The search covers 8 crystals with the cubic perovskite structure. Young's modulus is calculated successively with RPBE in SIESTA until a value within 7.00 GPa of 46.84 GPa is found. Table: mean nearest-neighbour distance per candidate, from earlier calculations.

| candidate | mean nearest-neighbour distance (Å) |
|---|---|
| RbHgF3 | 2.523 |
| ZrSnO3 | 2.274 |
| SrTiO3 | 2.147 |
| RbNiF3 | 2.269 |
| RbCdF3 | 2.463 |
| ZrGeO3 | 2.252 |
| SrZrO3 | 2.279 |
| CsCdCl3 | 2.922 |

In earlier results for crystals with the cubic perovskite structure, mean nearest-neighbour distance and Young's modulus mostly move in opposite directions: a larger mean nearest-neighbour distance means a lower Young's modulus. This informs which candidate is tried. ZrSnO3 is calculated first. Result: 185.22 GPa. The result exceeds the target. The next choice, RbHgF3, has a larger mean nearest-neighbour distance of 2.523 Å and gives 45.34 GPa. The crystal sought has been found, after two runs.